Locating the pressure at which Zn2GeSbP (P4mm) reaches the wanted volume per atom

We look for the pressure that gives Zn2GeSbP (P4mm) a volume per atom of 21.867 Å³, to within 0.100 Å³, using PBE in Quantum ESPRESSO 7.5. We can run the calculations only at 0, 1.5, 3 and 6 GPa.

The run at 3 GPa gives 21.231 Å³. The current value is too low. Because pressure lowers the volume per atom, the search continues with 1.5 GPa and gets 21.821 Å³. The run at 1.5 GPa gives 21.821 Å³, which meets the target of 21.867 Å³. The search takes two runs.